Which of 11 crystals that contain barium has a formation energy of −2.239 eV/atom, within 0.100 eV/atom? To answer this, the formation energy was calculated for one candidate at a time with LDA in GPAW. Each candidate's volume per atom has been obtained in earlier calculations. The values are summarised in the following table.

\begin{tabular}{lr}
\hline
candidate & volume per atom (Å³) \\
\hline
Ba3Si2 (P4\_32\_12) & 31.367 \\
BaMoO4 (I4\_1/a) & 15.697 \\
BaSrZnMoO6 (R-3m) & 12.276 \\
Ba2ZrSnO6 (Fm-3m) & 13.859 \\
BaZn2P2 (P-3m1) & 20.780 \\
Ba2ZrHfO6 (P4/mmm) & 14.126 \\
Ba2ZrPbO6 (P4/mmm) & 14.605 \\
BaNbSO2 (P4/mmm) & 16.142 \\
BaSrHf2O6 (Amm2) & 13.767 \\
BaSrTiSnO6 (F-43m) & 12.570 \\
BaCO3 (R32) & 16.165 \\
\hline
\end{tabular}

Among crystals that contain barium, a larger volume per atom has mostly gone with a higher formation energy in earlier results, and the choice of candidates follows this trend.

1. First in line is BaMoO4, yielding −2.877 eV/atom.
2. Below target. Next is BaZn2P2, chosen for its larger volume per atom (20.780 Å³), with the result −0.677 eV/atom.
3. A straight line through the last two results puts the target at a volume per atom of about 17.171 Å³. Of the remaining candidates, BaCO3 comes nearest (16.165 Å³) and gives −2.469 eV/atom.

Based on the results so far and the rule guiding the search, the sought crystal should have a volume per atom between 16.165 Å³ and 20.780 Å³. None of the untried candidates falls in this interval, so the search ended without a match after three runs. The closest result was that of BaCO3, at −2.469 eV/atom.